We determine, with rev-vdW-DF2 calculations in VASP, the biaxial strain in the (0001) plane that brings the effective hole mass of Ga3InS4 (P3m1) to 0.33 mₑ within 0.01 mₑ. Calculations are available only at -1, 0, +1 and +2 %.

At 0 %, the first run yields 0.36 mₑ. This is too high, and one run does not show in which direction to go, so a second run is made at +1 %. It gives 0.32 mₑ.

This meets the target of 0.33 mₑ within the tolerance, and no further runs are needed. An exact value of 0.33 mₑ corresponds, by interpolation between the runs, to about +0.75 %.